### A screen of films with (110) faces that contain oxygen by band gap

The target is a band gap of 3.60 eV, within 0.20 eV. There are 12 films with (110) faces that contain oxygen to choose from. Candidates are calculated one by one, using PBEsol in Quantum ESPRESSO. Earlier calculations give the mean nearest-neighbour distance of each candidate. The table lists them.

| candidate | crystal structure | film | mean nearest-neighbour distance (Å) |
|---|---|---|---|
| MgZnO2(110) | P4/mmm | 8.5 Å | 2.1101 |
| HfTiO4(110) | Pmc2_1 | 7.1 Å | 1.8640 |
| RuO2(110) | I4_1/amd | 6.7 Å | 1.9067 |
| Ba2YNbO6(110) | Fm-3m | 5.9 Å | 2.1053 |
| NbVO4(110) | I4_1md | 7.0 Å | 1.8808 |
| Mg2P2O7(110) | C2/m | 5.0 Å | 1.6262 |
| TaRhO4(110) | I4_1md | 7.1 Å | 1.9187 |
| MgO(110) | rock salt | 8.9 Å | 2.0347 |
| ZrSiO4(110) | I4_1/amd | 9.4 Å | 1.7194 |
| Zr2CO(110) | P4/mmm | 6.9 Å | 2.2399 |
| NbO(110) | Pm-3m | 4.0 Å | 1.9898 |
| Na2ZnGeO4(110) | C222_1 | 10.9 Å | 1.8979 |

Among films with (110) faces that contain oxygen, a larger mean nearest-neighbour distance mostly goes with a smaller band gap. Earlier results show this. We use it to pick the next candidate. First comes Ba2YNbO6(110). Its result is 2.39 eV. The value falls short. So the search moves to a smaller mean nearest-neighbour distance. Next is MgO(110), with 2.0347 Å. It yields 2.09 eV. The result for MgO(110) moved away from the target. This goes against the rule of thumb. So the mean nearest-neighbour distance is not all that counts. The search goes on. With the result below the target, the search moved to NbVO4(110), whose mean nearest-neighbour distance is smaller at 1.8808 Å, and obtained 0.00 eV. NbVO4(110) shows the limits of the guide. Its result is further from the target. The mean nearest-neighbour distance does not explain everything. The search goes on. Since the value is too low, the next candidate should have a smaller mean nearest-neighbour distance. We take Mg2P2O7(110) (1.6262 Å) and find 4.62 eV. Use a straight line through the two latest results. It suggests a mean nearest-neighbour distance of about 1.6824 Å. The nearest candidate left is ZrSiO4(110), at 1.7194 Å. It gives 4.30 eV. This lies above the target. A larger mean nearest-neighbour distance should help. HfTiO4(110) is taken next, with a mean nearest-neighbour distance of 1.8640 Å. The result is 3.57 eV. The search ends here. This crystal is the one sought.